Biaxial strain in the (0001) plane as a route to a target volume per atom in W4SeS7 (P3m1)

For W4SeS7 (P3m1), we seek the biaxial strain in the (0001) plane at which the volume per atom comes to 18.15 Å³ within 0.04 Å³, using PBE+D3(BJ) calculations in GPAW 26.7.0. Calculations are available only at 0, +0.8, +1.6 and +2.4 %, so the answer must be chosen from these settings.

Starting at 0 % gives 17.68 Å³. Because stretching a crystal usually gives it more volume, a value that is too low calls for a move to +1.6 %. That setting gives 18.15 Å³. This meets the target of 18.15 Å³ within the tolerance, and no further runs are needed.